Here's the question: at which pressure does the lattice parameter a of P (Pm-3m) reach 2.371 Å, to within 0.002 Å? We answer it with HSE06+D3(BJ) calculations in VASP 6.6.1. The runs available to us cover 0, 2.5, 5 and 10 GPa, and nothing in between.

We start at 5 GPa and get 2.349 Å.

With the value too low, and given that pressure usually shortens the lattice parameters, the next setting to try is 2.5 GPa. It gives 2.360 Å.

From a linear estimate based on the last two runs, the target should be near 0.0 GPa, so the next run is at 0 GPa, the nearest available, giving 2.372 Å.

So we are within the tolerance of the target and can stop here.